Finding the share of V replaced by Cr that gives V (bcc) a target volume per atom

I wanted to find the share of V replaced by Cr at which the volume per atom of V (bcc) reaches 13.261 Å³, within 0.100 Å³, using r2SCAN calculations in VASP 6.6.1. In this setup, runs are possible only at 0, 25, 50, 75 and 100 %.

I started at 50 % and obtained 12.124 Å³. The value is below the target. To find the direction, I tried 75 %, which gave 11.640 Å³.

The last step went the wrong way, so I ran 0 %, on the other side. It gave 13.315 Å³. The result lies within the tolerance of the target, so no further runs are needed. The exact target of 13.261 Å³ corresponds to roughly 2.3 %, interpolated between the runs.